What number of layers gives CuI (P3m1) the band gap we are after

To find the number of layers at which CuI (P3m1) has a band gap of 1.81 eV (within 0.02 eV), I did a series of PBE+D3(BJ) runs with GPAW. We can run at 1, 2, 3 and 4 layers, but not at anything in between or beyond those.

The first run, at 4 layers, gave 1.67 eV. The first run used a setting at one end of the range, and its result was too low. That leaves only the settings on one side, so I tried 3 layers next, which gave 1.73 eV. The last step helped but fell short, so the next run went further, to 2 layers. The result was 1.82 eV. That falls within the tolerance, so no further runs were needed.